Using PBEsol in the unnamed code, we calculate the shortest interatomic distance of 15 crystals of two elements, one at a time, until we find one at 1.89 Å within 0.04 Å. The mean atomic mass of the candidates is already available and is listed here.

```
candidate    structure  mean atomic mass (u)
Al3V            I4/mmm                 32.97
In2S3         corundum                 65.16
Ta2O5             Pmmm                 63.13
NbGa3           I4/mmm                 75.52
CoAs3             Im-3                 70.92
AgI        zinc blende                117.39
HfO2            Pca2_1                 70.16
HfSi2             Cmcm                 78.22
AlN        zinc blende                 20.49
Rh3Si2           P-3m1                 72.98
PtS2         CdI2 type                 86.40
V3Au             Pm-3n                 87.45
TaAs         CsCl type                127.94
WSi2            I4/mmm                 80.00
YB12             Fm-3m                 16.82
```

For crystals of two elements, earlier results point to a simple trend: the mean atomic mass and the shortest interatomic distance tend to rise together, so a higher mean atomic mass mostly means a larger shortest interatomic distance. That trend guides our choice.

We begin with CoAs3, which gives 2.31 Å.

That is too high, so next we take a crystal with a lower mean atomic mass: Al3V, whose mean atomic mass is 32.97 u. It gives 2.64 Å.

Here the rule of thumb did not hold, since Al3V moved the result away from the target. The mean atomic mass is only part of the picture, and the search continues. We are too high, which points to a crystal with a lower mean atomic mass. With 16.82 u, YB12 fits, and it gives 1.71 Å.

From a straight line through the previous two results, the target should sit at a mean atomic mass near 19.95 u. The best match left is AlN, whose mean atomic mass is 20.49 u, and it gives 1.90 Å.

This is the crystal we were looking for.